Results of the band gap search over crystals of space group Cc

Among 9 crystals of space group Cc, I looked for one with a band gap of 2.22 eV, within 0.10 eV, calculating one at a time with PBEsol in GPAW. Relaxation of the structures was done earlier, with PBE. The table gives the mean atomic mass, known beforehand, for each candidate.

| candidate | mean atomic mass (u) |
|---|---|
| BiSbSe3 | 114 |
| HfSiN2O | 50 |
| GaCuAsCl | 61 |
| TaSbO5 | 55 |
| Cu2SnTe3 | 105 |
| ZrSiN2O | 33 |
| BiSbTe3 | 143 |
| Ti2N2O | 28 |
| TiSiN2O | 24 |

For crystals of space group Cc, previous results suggest that the mean atomic mass and the band gap mostly move in opposite directions. Candidates with a higher mean atomic mass should therefore have a smaller band gap, and I chose on that basis.

I started with HfSiN2O, which gave 3.73 eV.

Too high, so I picked Cu2SnTe3, whose mean atomic mass of 105 u is higher. Its result was 0.00 eV.

Going by a straight line through the last two results, a mean atomic mass of about 72 u should hit the target. That made GaCuAsCl, with 61 u, the next choice, and it gave 0.25 eV.

With the result too low, TaSbO5 came next because of its lower mean atomic mass (55 u). It gave 2.03 eV.

The search has come to an end without a match. Going by the results so far and the rule that guided the search, the crystal we want should have a mean atomic mass between 50 u and 55 u, but none of the untried candidates falls in that range. The closest I got was TaSbO5, at 2.03 eV.